**Finding the pressure that gives MgF2 (rutile) a target lattice parameter c**

Goal: a lattice parameter c of 3.0545 Å for MgF2 (rutile), within 0.0030 Å, by varying the pressure. All runs use PBEsol in VASP. Runs are possible only at 0, 3, 6 and 9 GPa.

Run 1 at 6 GPa: 3.0110 Å. The value is too low, and pressure usually shortens the lattice parameters. The next setting is therefore 3 GPa, with a result of 3.0320 Å.

A straight line through the last two runs reaches the target at about -0.2 GPa. The nearest available setting, 0 GPa, gives 3.0551 Å. That is close enough to 3.0545 Å, and no further runs are made.